Suppose we need a crystal with a mean nearest-neighbour distance of 1.861 Å, within 0.030 Å, from a set of 12 crystals of space group Cmmm. Calculations with WC in SIESTA are done for one candidate after another. The mean atomic mass of each candidate is already known and is listed below.

| candidate | mean atomic mass (u) |
|---|---|
| YTaO4 | 55.6 |
| ZrSi | 59.7 |
| NbW | 138.4 |
| BaSr2Hf3O9 | 66.1 |
| BaSr2Zr3O9 | 48.7 |
| CoMoSi4 | 44.5 |
| NbSeO | 62.6 |
| Mn3Zn4Cu | 61.2 |
| BaSr2Ti3O9 | 40.0 |
| HfNb7N8 | 58.8 |
| ZrSiO4 | 30.6 |
| Na2YTe2F | 68.2 |

Earlier results help here. Among crystals of space group Cmmm, those whose mean atomic mass is higher mostly have a mean nearest-neighbour distance that is larger, and this guides the choice.

We begin with BaSr2Zr3O9, which gives 2.231 Å.

This is too high, so we turn to a crystal with a lower mean atomic mass: ZrSiO4, with 30.6 u. It gives 1.858 Å.

That settles the search: this crystal is the one that was looked for.